Which of 11 crystals that contain lithium has a density of 1.53 g/cm³, within 0.10 g/cm³? We calculate the density candidate by candidate with PBE in the unnamed code.

The mean atomic mass is already known for every candidate. The table lists it:

| candidate | mean atomic mass (u) |
|---|---|
| LiH (P4/mmm) | 4.0 |
| LiGeBr3 (cubic perovskite) | 63.9 |
| LiAl5B (R-3m) | 21.8 |
| Li3SeF (Pm-3m) | 23.8 |
| Li2B (P4/mmm) | 8.2 |
| LiH (R-3m) | 4.0 |
| Li2P (I4/mmm) | 15.0 |
| LiI (rock salt) | 66.9 |
| LiSb2 (I4/mmm) | 83.5 |
| LiY3 (Fm-3m) | 68.4 |
| LiCl (P6_3/mmc) | 21.2 |

Among crystals that contain lithium, a higher mean atomic mass mostly goes with a higher density, according to earlier results. We use this to pick the next candidate. The first candidate is Li2B, and its density comes out as 1.15 g/cm³. This is too low, so we take a crystal with a higher mean atomic mass next: Li2P, whose mean atomic mass is 15.0 u. It gives 1.50 g/cm³. The value meets the target of 1.53 g/cm³ within the tolerance, so this crystal is the one we want.